There are 9 aluminium-doped crystals that contain phosphorus to choose from. We look for one with a substitution energy of 0.120 eV, within 0.020 eV. The substitution energy is calculated with PET-OMAD-S in UPET 0.3.1, one candidate at a time. Earlier calculations give the change in volume per atom of every candidate. These values are listed below.

| candidate | crystal structure | defect | change in volume (%) |
|---|---|---|---|
| Be3P2 | Ia-3 | Al-doped, cell of 40 atoms | 1.86 |
| CdP2 | Pna2_1 | Al-doped, cell of 24 atoms | -1.64 |
| Li2ZnCdP2 | R3m | Al-doped, +2% biaxial strain in the (0001) plane, cell of 24 atoms | 0.12 |
| In4AsP3 | R3m | Al-doped, cell of 32 atoms | -1.36 |
| BaCuSi2P3 | P2_1/m | Al-doped, cell of 28 atoms | 0.28 |
| Ga4AsP3 | P-4m2 | Al-doped, cell of 32 atoms | 0.10 |
| GaInAsP | R3m | Al-doped, cell of 28 atoms | -0.01 |
| Sn4As3P | Pm-3m | Al-doped, cell of 32 atoms | -1.31 |
| InP | wurtzite | Al-doped, cell of 48 atoms | -0.93 |

Among aluminium-doped crystals that contain phosphorus, a larger change in volume per atom mostly goes with a higher substitution energy. This is known from earlier results. It guides the choice of candidates. We start with Al-doped GaInAsP. The result is -0.339 eV. The last result is too low. We therefore try Al-doped Be3P2, whose change in volume per atom of 1.86 % is larger. This gives 0.107 eV. The result is close enough to the target. This crystal is the answer.